Finding the pressure that gives AlN (wurtzite) a target mean nearest-neighbour distance

The target is a mean nearest-neighbour distance of 1.890 Å (within 0.001 Å) for AlN (wurtzite). Calculations with PBEsol in GPAW 26.7.0 locate the required pressure. The accessible settings are limited to 0, 2, 4 and 8 GPa.

The first run, at 0 GPa, gives 1.896 Å. At this stage the result is too high. It is known that pressure usually brings the atoms closer together. The search therefore moves to 2 GPa, which yields 1.890 Å. This lies within the tolerance of the target, so the search ends after two runs.